## Which of the films with (101) faces has the wanted electron affinity

One candidate at a time, PBEsol runs in CP2K look for a crystal among 9 films with (101) faces with an electron affinity of 3.1 eV, within 0.1 eV.

The table lists the band gap of each candidate, as known from earlier calculations.

| candidate | crystal structure | film | band gap (eV) |
|---|---|---|---|
| HfO2(101) | P4_2/nmc | 11.7 Å | 4.23 |
| ScAlN2(101) | I4_1/amd | 7.7 Å | 1.32 |
| ZrSiO4(101) | I4_1/a | 12.9 Å | 3.54 |
| InTlTe2(101) | I4/mcm | 10.9 Å | 0.51 |
| Bi2SeO2(101) | I4/mmm | 7.4 Å | 1.65 |
| Bi2TeO2(101) | – | 8 Å, Bi at the surface | 0.82 |
| BiSbTeO2(101) | – | 8 Å, Sb at the surface | 0.80 |
| Ca4SiGe(101) | P4/mmm | 8.2 Å | 0.78 |
| NaGaTe2(101) | I4/mcm | 15.5 Å | 0.59 |

Earlier results for films with (101) faces show that a larger band gap mostly goes with a smaller electron affinity, which guides the choice. Starting with ScAlN2(101), the calculated electron affinity is 2.1 eV. Since the result falls short of the target, the next candidate is chosen with a smaller band gap. This is InTlTe2(101), with a band gap of 0.51 eV, and its calculation yields 4.2 eV. A straight line through the two latest results reaches the target at a band gap of about 0.93 eV. Next is Bi2TeO2(101), the closest left at 0.82 eV, giving 3.2 eV. The result meets the target of 3.1 eV, which ends the search with this crystal.